The question addressed here is which of 14 crystals of space group Imm2 reaches a longitudinal speed of sound of 5.594 km/s, with a tolerance of 0.100 km/s. It is answered by calculating the longitudinal speed of sound with PET-OMAD-S in UPET 0.3.1, candidate by candidate.

The values of the mean atomic mass, known beforehand for all candidates, are given in the table below.

| candidate | mean atomic mass (u) |
|---|---|
| Si8GeC | 31 |
| AlGaInAs3 | 73 |
| Ga2InAs3 | 80 |
| Al3SbAsP | 51 |
| Al2GaSb2N | 64 |
| HfTaMoC3 | 82 |
| HfMoAs2 | 106 |
| Al2InAsP2 | 51 |
| Al4GaIn2As7 | 67 |
| HfTaWC3 | 97 |
| HfTa2Nb2C5 | 79 |
| SiPb2 | 147 |
| Ge4Sn2Pb3C | 116 |
| MgCdHgTe3 | 120 |

For crystals of space group Imm2, previous results show a tendency for the longitudinal speed of sound to be lower where the mean atomic mass is higher. This is used to guide the search.

The search begins with AlGaInAs3, for which the calculated longitudinal speed of sound is 4.542 km/s. With the value too low, Al3SbAsP is chosen next for its lower mean atomic mass of 51 u. The calculation returns 5.524 km/s. This lies within the tolerance around the target of 5.594 km/s, so this crystal is the one sought. The search required two runs.